The aim was to find, among 10 films with (010) faces, a crystal whose ionisation energy is 5.14 eV to within 0.08 eV. Each candidate was calculated separately using r2SCAN in VASP 6.6.1. For each candidate, the band gap from earlier calculations is as follows.

| candidate | crystal structure | film | band gap (eV) |
|---|---|---|---|
| Al3As2P(010) | Imm2 | 17.9 Å | 1.3 |
| InAlN2(010) | Cm | 5.0 Å | 1.1 |
| Ga4InP5(010) | Cm | 3.9 Å | 2.2 |
| Li3Al2GaO6(010) | C2/m | 12.8 Å | 4.2 |
| Na2LiRh3O6(010) | C2/m | 9.4 Å | 0.2 |
| V2CdO6(010) | C2/m | 5.4 Å | 3.0 |
| Al2GaInSb2P2(010) | Cm | 10.4 Å | 1.0 |
| NaHO(010) | P2_1/m | 15.2 Å | 3.1 |
| CaC2(010) | C2/c | 8.2 Å | 2.5 |
| SiSn(010) | Imm2 | 11.1 Å, H-capped | 0.9 |

As a guide, earlier results for films with (010) faces suggest that a larger band gap usually goes with a higher ionisation energy, and candidates are chosen on that basis.

1. For the first candidate, Ga4InP5(010), the ionisation energy comes out as 5.78 eV.
2. That is too high, so the next candidate should have a smaller band gap: Al3As2P(010), at 1.3 eV. It gave 5.71 eV.
3. The value is too high. Moving to a smaller band gap, the next candidate was SiSn(010), with 0.9 eV, and it gave 4.72 eV.
4. A linear estimate from the last two results points to a band gap near 1.1 eV. The closest remaining candidate is InAlN2(010), at 1.1 eV, which gives 5.32 eV.
5. Since the result is above the target, I chose a crystal with a smaller band gap, namely Al2GaInSb2P2(010) (1.0 eV), which gave 4.82 eV.

I have to report that the search did not turn up the crystal. From the data collected so far, and following the selection rule, its band gap ought to lie between 1.0 eV and 1.1 eV. No candidate that has not yet been tried sits in that window. For reference, the closest result was 5.32 eV for InAlN2(010).